For Cd2SiGeP4 (I-4), the task is to tune the share of P replaced by As until the lattice parameter c is 11.017 Å, within 0.020 Å. Each setting is calculated with PBEsol in the unnamed plane-wave code. The setup allows runs at 0, 25, 50, 75 and 100 % only, and nothing in between.

At 100 %, the starting point, the result is 11.136 Å. The first run already used the setting at the end of the range, and its value came out too high. Only settings on one side remain, so the next run used 75 %, which gave 11.014 Å.

That result falls inside the tolerance, and the search ends after two runs. An interpolation between the runs puts the exact value of 11.017 Å at about 75.6 %.